This search asks which pressure gives K4PbO4 (P-1) a volume per atom of 20.87 Å³, within 0.04 Å³. The calculations are done with r2SCAN in VASP. Runs can be done at 0, 0.5, 1 and 1.5 GPa, but not at any setting in between or beyond.

The search begins at 1.5 GPa, with a result of 20.07 Å³.

So far the value is too low. Since pressure lowers the volume per atom, the next setting to try is 1 GPa, which gives 20.33 Å³.

Drawing a straight line through the last two points puts the target near -0.04 GPa, so we run at 0 GPa, the closest setting available, and get 20.88 Å³.

This result is close enough, so no further runs are needed.

For reference, here are all the runs in the order they were carried out.

```
pressure (GPa)  volume per atom (Å³)
1.5                            20.07
1                              20.33
0                              20.88
```